There are 11 crystals that contain tungsten to choose from. We look for one with a density of states near the Fermi level of 0.749 states/eV per atom, within 0.020 states/eV per atom. The density of states near the Fermi level is calculated with SCAN in VASP, one candidate at a time. The structures used here come from an earlier relaxation with r2SCAN. The following table gives the known mean atomic mass of every candidate.

\begin{tabular}{lrr}
\hline
candidate & structure & mean atomic mass (u) \\
\hline
Ta3W3N4 & P4mm & 115.0 \\
IrWO6 & P4/mmm & 59.0 \\
Co5IrWMo & Amm2 & 95.8 \\
WMoSi2C4 & P3m1 & 48.0 \\
TaNb2AlW4 & P4/mmm & 141.1 \\
Sr2WO4 & I4/mmm & 60.4 \\
TiWGe & P-62m & 101.4 \\
NbWCO & Pmma & 76.2 \\
NbWPC & Pmma & 79.9 \\
Pd2W & I4/mmm & 132.2 \\
W2MoSi6 & I4/mmm & 70.2 \\
\hline
\end{tabular}

We know something about crystals that contain tungsten from earlier results. Their mean atomic mass and density of states near the Fermi level mostly rise together. So a candidate with a higher mean atomic mass likely has a higher density of states near the Fermi level.

The first calculation is for W2MoSi6. It gives 0.068 states/eV per atom.

The result is below the target. The next candidate should have a higher mean atomic mass. We take TaNb2AlW4, whose mean atomic mass is 141.1 u. It gives 0.794 states/eV per atom.

Draw a straight line through the last two points. It meets the target at a mean atomic mass of about 136.7 u. We take Pd2W, with 132.2 u, which gives 0.617 states/eV per atom.

The search ends here without a match. Based on the results so far and the rule that guided the search, the wanted crystal should have a mean atomic mass between 132.2 u and 141.1 u. None of the untried candidates has a mean atomic mass in that range. The closest result was that of TaNb2AlW4, with 0.794 states/eV per atom. The search took three runs in total.